One of 12 crystals that contain tantalum is to be identified whose formation energy comes to −1.3192 eV/atom, within 0.1000 eV/atom. The candidates are calculated in turn with PBEsol in VASP.

For each candidate, the table below gives the mean nearest-neighbour distance obtained in previous calculations.

| candidate | mean nearest-neighbour distance (Å) |
|---|---|
| NaLaTa2O7 (I-4m2) | 2.0334 |
| TaSbO5 (I4mm) | 1.9022 |
| Ta2VN3 (Amm2) | 2.1528 |
| Ta5Nb (Pmm2) | 2.6895 |
| Na2SrTa2Te7 (I4/mmm) | 2.8653 |
| Hf4Ta5VSi6 (P3) | 2.6046 |
| TaGaCu2 (Heusler) | 2.6095 |
| Ta2SiC (P4/mmm) | 2.3960 |
| Lu2ScTaO7 (Ama2) | 2.0388 |
| TaMo2SbN2 (P4mm) | 2.2474 |
| KNaTa2S6 (P4/mmm) | 2.5931 |
| TaNbW4 (Cmme) | 2.7268 |

For crystals that contain tantalum, previous calculations indicate that the formation energy is mostly higher where the mean nearest-neighbour distance is larger. The candidates are selected on this basis.

Na2SrTa2Te7 is calculated first and gives −0.3660 eV/atom. This is too high, so a crystal with a smaller mean nearest-neighbour distance is taken next: TaGaCu2, with a mean nearest-neighbour distance of 2.6095 Å. It gives 0.0854 eV/atom. Against the expected tendency, TaGaCu2 lies further from the target than the previous candidate. The mean nearest-neighbour distance is thus not the only factor, and the search goes on. Since the value is too high, the search moves to a smaller mean nearest-neighbour distance and takes TaMo2SbN2 (2.2474 Å), which yields −0.1576 eV/atom. The result exceeds the target. The next candidate is therefore TaSbO5, whose mean nearest-neighbour distance is smaller at 1.9022 Å. Its result is −1.9441 eV/atom. A linear estimate from the last two results puts the target near a mean nearest-neighbour distance of 2.0229 Å. The closest remaining candidate is NaLaTa2O7, with 2.0334 Å, which yields −3.0042 eV/atom. The rule of thumb fails for NaLaTa2O7, whose result moved away from the target. Factors other than the mean nearest-neighbour distance evidently contribute, and further candidates are examined. Since the value is too low, the search moves to a larger mean nearest-neighbour distance and takes Ta2VN3 (2.1528 Å), which yields −1.3203 eV/atom. The crystal thus meets the target of −1.3192 eV/atom, and no further candidate is examined.